A search among crystals of space group P3m1 for a target minimum optical phonon frequency

The aim is to identify which of 14 crystals of space group P3m1 has a minimum optical phonon frequency of 117.34 cm⁻¹, to within 6.00 cm⁻¹. The minimum optical phonon frequency is calculated with PBE in GPAW, one candidate at a time.

Earlier calculations provide the volume per atom for every candidate. These values are collected below.

\begin{tabular}{lr}
\hline
candidate & volume per atom (Å³) \\
\hline
NbMoCN & 10.682 \\
MgCd3Te2Se2 & 32.278 \\
LiCrAsI & 21.837 \\
Cd4TeSeS2 & 29.153 \\
MgCd3Se2S2 & 27.030 \\
InBP2 & 18.335 \\
ZnGeN2 & 11.983 \\
Al2GaSb3 & 30.002 \\
Si3GeSn2 & 25.904 \\
Zn3HgSeS3 & 22.497 \\
ZnHgSe2 & 27.058 \\
ZnSiN2 & 10.787 \\
GaBSbAs & 20.228 \\
Pb2SbBr & 39.319 \\
\hline
\end{tabular}

The choice of candidates draws on earlier results for crystals of space group P3m1, which indicate that a larger volume per atom mostly goes together with a lower minimum optical phonon frequency.

For ZnSiN2, the first crystal considered, the minimum optical phonon frequency comes out as 164.15 cm⁻¹.

The result is above the target, which points to a crystal with a larger volume per atom. For GaBSbAs, with a volume per atom of 20.228 Å³, the value obtained is 35.29 cm⁻¹.

The straight line defined by the last two results reaches the target at a volume per atom of approximately 14.217 Å³. The next calculation is therefore made for ZnGeN2, whose volume per atom of 11.983 Å³ is closest, and gives 117.83 cm⁻¹.

This crystal is therefore the one that was sought, and the search ends after three runs.